Screening crystals that contain bromine by effective electron mass

Among 10 crystals that contain bromine, the one with an effective electron mass of 0.33 mₑ, within 0.01 mₑ, is sought. The effective electron mass is calculated for one candidate at a time, with PBEsol in GPAW.

Earlier work provides minimum direct gap for each candidate, as listed in the following table.

| candidate | structure | minimum direct gap (eV) |
|---|---|---|
| Mg2PBr | R3m | 0.34 |
| TlPbBr3 | I4/mcm | 1.72 |
| Rb6BrCl5 | Cmmm | 4.42 |
| NaAgBr2 | P3m1 | 1.55 |
| Cs2BrF | P4/mmm | 4.31 |
| CsCdBr3 | P6_3/mmc | 2.85 |
| K2AgSbBr6 | Fm-3m | 1.83 |
| Cs3LuBr3Cl3 | R3m | 4.35 |
| Cs2HgBr4 | P2_1 | 2.40 |
| Rb2Ca2BrCl5 | Cmmm | 4.65 |

For crystals that contain bromine, earlier results indicate that minimum direct gap and effective electron mass mostly rise together. The candidates are chosen with this in mind.

A first calculation is made for CsCdBr3. It gives 0.31 mₑ.

This is too low. So a crystal with a larger minimum direct gap is taken next: Cs3LuBr3Cl3, with 4.35 eV. It gives 0.42 mₑ.

This is too high. So a crystal with a smaller minimum direct gap is taken next: Cs2BrF, with 4.31 eV. It gives 0.41 mₑ.

The search ends without a match. From the results so far and the search rule, the wanted crystal should have a minimum direct gap between 2.85 eV and 4.31 eV. No untried candidate falls in this range. The closest result was obtained for CsCdBr3, at 0.31 mₑ.